## Which of the crystals that contain iron has the wanted volume per atom

The task is to find, among 14 crystals that contain iron, one with a volume per atom of 11.4 Å³, to within 0.2 Å³. Each candidate is calculated separately with PBE+U in VASP.

Each candidate's mean atomic mass is known from the start and appears in the following table.

<table>
<tr><th>candidate</th><th>mean atomic mass (u)</th></tr>
<tr><td>FeAgSi2O6 (C2/c)</td><td>31.59</td></tr>
<tr><td>Fe2Ni3GeO8 (P6_3mc)</td><td>34.89</td></tr>
<tr><td>InFeO3 (Cmcm)</td><td>43.73</td></tr>
<tr><td>BaFe2As2O8 (R-3)</td><td>40.53</td></tr>
<tr><td>Ca2Mg2Fe6O13 (Pm)</td><td>29.21</td></tr>
<tr><td>TiFeO3 (R-3)</td><td>30.34</td></tr>
<tr><td>Mg8FeCoO10 (Cm)</td><td>23.46</td></tr>
<tr><td>TlFePO4 (C2/c)</td><td>50.74</td></tr>
<tr><td>Cs2Li3FeO4 (Ibam)</td><td>40.65</td></tr>
<tr><td>Li6Fe5CoO12 (C2/m)</td><td>23.82</td></tr>
<tr><td>BaFe2Sb2O7 (R32)</td><td>50.38</td></tr>
<tr><td>VFe2Ag3O6 (C2/m)</td><td>48.52</td></tr>
<tr><td>MnFeGeO4 (Imma)</td><td>35.34</td></tr>
<tr><td>ZnFeMo3O8 (Cmc2_1)</td><td>41.31</td></tr>
</table>

For crystals that contain iron, previous results suggest a simple guide: where the mean atomic mass is higher, the volume per atom is mostly larger as well. The candidates are picked with this in mind. The first calculation, for TlFePO4, gives a volume per atom of 16.2 Å³. Since the result lies above the target, we turn to a crystal with a lower mean atomic mass. This is Fe2Ni3GeO8, at 34.89 u, and it gives 10.5 Å³. A straight line through the last two results puts the target at a mean atomic mass of about 37.39 u. Of the candidates left, MnFeGeO4 comes nearest (35.34 u), and it gives 11.6 Å³. With this result the search is complete, and this is the crystal that was looked for.